Out of 10 crystals that contain indium, which one comes to a mean nearest-neighbour distance of 2.75 Å, within 0.02 Å? We check the candidates one after another with PBE in SIESTA.

The table below gives the mean atomic mass, which is known for all candidates:

```
candidate           mean atomic mass (u)
Al4In4Sb3AsP4 (Cm)                    71
In2Se3 (R-3c)                         93
In3Ru (P4_2/mnm)                     111
AlGa5InSb7 (R3m)                      96
InN (wurtzite)                        64
In4Sb3N (P-43m)                      105
InCu2AuSn2 (I4mm)                    113
In3SbAsP (P3m1)                       95
Sc6AlInN8 (Pm)                        33
Ca2InPO2 (I4/mmm)                     43
```

Previous results give us a rule of thumb for crystals that contain indium. When their mean atomic mass is higher, their mean nearest-neighbour distance is mostly larger too, and this guides the choice.

Al4In4Sb3AsP4 goes first, and its mean nearest-neighbour distance comes out at 2.52 Å.

That falls short of the target, which points to a higher mean atomic mass. The choice is AlGa5InSb7, with a mean atomic mass of 96 u, and it comes out at 2.71 Å.

The linear estimate from the last two results is a mean atomic mass of about 101 u. That makes In4Sb3N, with 105 u, the nearest remaining match, and it gives 2.52 Å.

In4Sb3N breaks the rule of thumb. Its result lies further from the target, which shows that the mean atomic mass alone does not decide the outcome. Since the value falls short, we look for a higher mean atomic mass and choose InCu2AuSn2, with 113 u. Its result is 2.76 Å.

This is the crystal we were looking for.